## A search among crystals that contain niobium for a chosen transverse speed of sound

Here the question is which of 13 crystals that contain niobium reaches a transverse speed of sound of 3.367 km/s, give or take 0.100 km/s. The transverse speed of sound is computed for one candidate at a time, with SevenNet-l3i5 in SevenNet.

The following table collects the mean nearest-neighbour distance of the candidates, as obtained in earlier calculations.

```
candidate    structure  mean nearest-neighbour distance (Å)
TaNb2Ru2W         P4mm                                 2.75
TaNb              Cmmm                                 2.87
NbAlO4            Cmmm                                 1.96
Ta2NbSi9C12       P31m                                 1.92
Zr2NbO6           Immm                                 2.20
Ta2Nb3P5          C2/m                                 2.50
ZrNbN2             P-6                                 2.18
Hf3NbN4          Pm-3m                                 2.26
Ta5NbFe7           R3m                                 2.57
K2NbBiO6         Fm-3m                                 2.21
Ba2NbBiO6       P4/mmm                                 2.28
ZrHfNbN3          I4mm                                 2.22
Cs2TaNbO6       P4/mmm                                 2.24
```

We can use a trend from earlier results for crystals that contain niobium: those with a larger mean nearest-neighbour distance mostly show a lower transverse speed of sound. The search begins with ZrNbN2, for which the transverse speed of sound is 3.860 km/s. This is too high, so we move to a crystal with a larger mean nearest-neighbour distance: Ba2NbBiO6, with 2.28 Å. It gives 2.861 km/s. From a straight line through the two most recent results, the target corresponds to a mean nearest-neighbour distance of about 2.23 Å. The closest remaining crystal is ZrHfNbN3 (2.22 Å), with a result of 3.329 km/s. The result is within the tolerance, so this is the crystal we were looking for.